The task is to find the strain along [111] under uniaxial stress at which Mg2Si (antifluorite) has a volume per atom of 20.78 Å³, to within 0.03 Å³, using calculations with r2SCAN in VASP. The set of possible settings is fixed: runs can be made at -2.4, -1.2, 0, +1.2 and +2.4 %, but not at any other value.

At −1.2 %, where we start, the calculation gives 20.95 Å³.

Our current result is too high, and we know that stretching a crystal usually gives it more volume. This tells us which side of the range to search, and the next run, with −2.4 %, gives 20.78 Å³. This lies within the tolerance of the target, so the search ends here.